You vary the share of Ba replaced by Sr for Ba3Zr2SnO9 (Cmmm) until its lattice parameter c comes to 4.1924 Å within 0.0040 Å. The calculations run in the unnamed code with PBE. Only the settings 0, 33.3, 66.7 and 100 % are available for runs.

The search begins at 66.7 %, which gives 4.1829 Å. The result falls short of the target. A second run at 0 % shows the direction and gives 4.2238 Å. The runs at 0 % and 66.7 % enclose the target. The next run, at 33.3 % in between, yields 4.2035 Å. The target of 4.1924 Å lies between the results for 33.3 % and 66.7 %, which are neighbours among the available settings. Neither result falls within the tolerance, so the search ends without a match. The closest is 66.7 % with 4.1829 Å, and linear interpolation puts the target at about 51 %.